### Controlling the mean nearest-neighbour distance of Cd4HgTe5 (Imm2) with the share of Te replaced by Se

The task is to find the share of Te replaced by Se that gives Cd4HgTe5 (Imm2) a mean nearest-neighbour distance of 2.6813 Å within 0.0040 Å. Each run is a PET-OMat-S+D3(BJ) calculation in UPET. We can run the calculations at 0, 40, 60, 80 and 100 % and at no other setting.

I started at 40 %, which gives 2.7070 Å. That is too high, and one run does not show which way to go, so the second run is at 60 %. It gives 2.6895 Å. Still short of the target, though moving the right way. A run further on at 80 % gives 2.6671 Å. Neither 60 % nor 80 % gets within the tolerance of the target value 2.6813 Å, although the target lies between their results and no setting lies between them. 60 % is nearer, at 2.6895 Å. Linear interpolation between the two gives about 67 %.